CuI (zinc blende): adjusting biaxial strain in the (111) plane to reach a set strain normal to the plane

At what biaxial strain in the (111) plane does CuI (zinc blende) have a strain normal to the plane of 1.414 %, within 0.200 %? GFN1-xTB runs in tblite are used to find out. The available settings are -2, -1, +1 and +2 %, and nothing in between can be run.

The first run, at -1 %, gives 0.890 %. The value so far is too low. Since a crystal that is stretched in a plane usually gets thinner across it, the next setting is -2 %. It gives 1.823 %. The search ends without a match. Between the neighbouring settings -2 % and -1 % the target of 1.414 % is crossed, yet both results miss the tolerance. -2 % comes closest, at 1.823 %. Linear interpolation puts the target near -1.6 %.